Which strain along [100] under uniaxial stress gives VMo3Te4Se4 (Cm) a density of 7.118 g/cm³, to within 0.004 g/cm³? Runs with rev-vdW-DF2 in VASP settle the question. For this task, you pick your runs from -0.5, 0, +0.5 and +1 % and from nothing else.

A first calculation at +0.5 % gives 7.089 g/cm³. The current value is too low. From physics we know that stretching a crystal usually lowers its density, so -0.5 % is the sensible next choice. It yields 7.143 g/cm³. From a linear estimate, the target lies at about -0.04 %. You run the nearest setting, 0 %, which gives 7.116 g/cm³. With 7.116 g/cm³ at 0 %, the target is met, and the search ends after three runs.